We look for the strain along [001] under uniaxial stress at which the density of CaTe (rock salt) reaches 4.34 g/cm³, within 0.01 g/cm³, using PET-MAD-S 1.6 in UPET. Only the settings -2, -1, 0, +1 and +2 % are available for runs.

First, at 0 %: 4.28 g/cm³.

So far the result is too low. Given that stretching a crystal usually lowers its density, -2 % is the natural next step, and it gives 4.34 g/cm³.

Since this falls within the tolerance, no further run is needed.